Goal: a density of states near the Fermi level of 0.27 states/eV per atom, within 0.01 states/eV per atom. Candidates: 12 crystals that contain cadmium. Method: PBEsol in CP2K 2026.2, one candidate per run. Relaxation of the structures was done earlier, with r2SCAN.

Each candidate's mean atomic mass is known in advance. It is given below.

| candidate | structure | mean atomic mass (u) |
|---|---|---|
| ZrCd3 | I4/mmm | 107 |
| CdCu2GeO4 | I4mm | 47 |
| HfIn2CdO6 | P-6m2 | 62 |
| CdCu2 | I4/mmm | 80 |
| ScCd3 | P6_3/mmc | 96 |
| Zn9Cd | Amm2 | 70 |
| CdCu2SiSeO3 | Cm | 49 |
| Cd6Sb3As | R-3m | 111 |
| Cd2SeS | R-3m | 84 |
| Zn2CdCu | P4/mmm | 77 |
| In2CdGeO6 | P-6m2 | 51 |
| HfCdCu2O4 | I4mm | 60 |

For crystals that contain cadmium, those with a higher mean atomic mass mostly have a higher density of states near the Fermi level. This guides the choice.

First candidate: HfIn2CdO6. Result: 0.10 states/eV per atom. That is too low. So a crystal with a higher mean atomic mass is next: Cd2SeS, with 84 u. It gives 0.26 states/eV per atom. So this is the crystal we wanted. It meets 0.27 states/eV per atom.